## Matching a wanted bulk modulus within a set of crystals of space group I4/mmm that contain selenium

The question was which of 8 crystals of space group I4/mmm that contain selenium had a bulk modulus of 56.9 GPa, within 1.0 GPa. The bulk modulus was calculated with PBEsol in the unnamed code, one candidate at a time. The table below lists the formation energy of the candidates, taken from earlier calculations.

```
candidate	formation energy (eV/atom)
Pb8Te4Se3S	-0.41
Cd5Te4Se	-0.29
Ba2Fe2H2Se2O	-0.88
SnPb4Se5	-0.52
Bi2SeO2	-1.03
Ba2Fe2Se2Cl2O	-1.41
ThGeSe	-1.32
Th2SeN2	-1.95
```

The selection was guided by earlier results for crystals of space group I4/mmm that contain selenium, in which the bulk modulus was mostly lower where the formation energy was higher.

The first crystal calculated was Bi2SeO2. Its bulk modulus came out at 87.0 GPa. The result exceeded the target, and a candidate with a higher formation energy was chosen, Cd5Te4Se at -0.29 eV/atom. This gave 57.6 GPa. It was thus the crystal that had been looked for, with a result matching the target of 56.9 GPa.